Target: a density of 5.75 g/cm³, within 0.20 g/cm³, among 12 crystals of two elements. Calculations run one candidate at a time, with PET-OMat-S in UPET. Known mean atomic mass of each candidate:

| candidate | mean atomic mass (u) |
|---|---|
| ReB2 (R-3m) | 69 |
| AlCu3 (P6_3/mmc) | 54 |
| VTe2 (CdI2 type) | 102 |
| CuAg (P3m1) | 86 |
| Y4Se3 (R-3m) | 85 |
| SiO2 (Pbca) | 20 |
| CrF2 (P4_2/mnm) | 30 |
| V3Ni (Pm-3n) | 53 |
| Mn2O3 (R-3c) | 32 |
| Al2Os (Immm) | 81 |
| SnC (I-4m2) | 65 |
| NbO2 (rutile) | 42 |

For crystals of two elements, earlier calculations found a higher density mostly where the mean atomic mass is higher. The next candidate is picked on that basis.

First candidate: SiO2, with a density of 4.01 g/cm³. Since the value is too low, NbO2 is tried next for its higher mean atomic mass of 42 u. It gives 5.63 g/cm³. This is the crystal sought, and the search ends.